### A search among crystals of 5 elements for a chosen mean nearest-neighbour distance

I sought, among 9 crystals of 5 elements, a crystal with a mean nearest-neighbour distance of 1.776 Å within 0.030 Å. The mean nearest-neighbour distance was computed with PW91 in VASP, one candidate at a time.

For each candidate the mean atomic mass is already known. It is listed in the following table.

| candidate | structure | mean atomic mass (u) |
|---|---|---|
| KLiTaNbO6 | R3 | 42 |
| BaSrZrSnO6 | F-43m | 53 |
| Y2Re4SiGeC2 | Amm2 | 105 |
| Zn4Si2GeSnN8 | P1 | 39 |
| AlGaIn2SbAs3 | Pmm2 | 84 |
| Zr3CoRuWSi3 | Pm | 78 |
| Ba3SrTaNbO9 | P3m1 | 61 |
| LiTaNbHO6 | R3 | 38 |
| LaLuYScO6 | R3 | 54 |

My choice is guided by earlier results for crystals of 5 elements, in which those with a higher mean atomic mass mostly also show a larger mean nearest-neighbour distance.

1. A first calculation, for Zn4Si2GeSnN8, gives 1.872 Å.
2. Since the value exceeds the target, the next candidate should have a lower mean atomic mass. I chose LiTaNbHO6 (38 u) and obtained 1.769 Å.

I stop here, since this crystal meets the target of 1.776 Å.